## Dependence of the effective electron mass of Ca2ZnCl2O2 (I4/mmm) on pressure

The aim is to find the pressure for which Ca2ZnCl2O2 (I4/mmm) has an effective electron mass of 0.795 mₑ, to within 0.010 mₑ. Calculations with r2SCAN, carried out in VASP 6.6.1, serve this purpose. Only the settings 0, 5, 10 and 15 GPa are accessible to calculation.

The first run, at 10 GPa, gives 0.545 mₑ.

As the value is too low and the direction of change is not yet known, a second run at 15 GPa is performed, with a result of 0.523 mₑ.

Since the last change led away from the target, a setting on the other side, 0 GPa, is tried next. It gives 0.789 mₑ.

This result meets the target of 0.795 mₑ: at 0 GPa, the value is 0.789 mₑ. The search required three runs in total.